The task was to find the strain along [001] under uniaxial stress at which the volume per atom of AgMo (Cmmm) reached 15.713 Å³, within 0.010 Å³. This was determined with PBEsol calculations in SIESTA. No runs could be made outside the settings -2, -1, 0, +1 and +2 %.

Run one was done at +2 % and gave 15.847 Å³. Because stretching a crystal usually gives it more volume, and because the value so far was too high, the search continued with +1 %. This run gave 15.839 Å³. The last step went the right way but not far enough, so the next run was at 0 %. It gave 15.796 Å³. A linear estimate from the last two results put the target at about -1.9 %. The run was made at -2 %, the closest setting, and gave 15.638 Å³. The last two runs, joined by a straight line, indicated about -1.1 %. At -1 %, the closest available, the result was 15.714 Å³. That value lay within the tolerance, and the search was closed.

All runs from the steps above were collected in the table below, earliest first.

```
strain (%)  volume per atom (Å³)
2                         15.847
1                         15.839
0                         15.796
-2                        15.638
-1                        15.714
```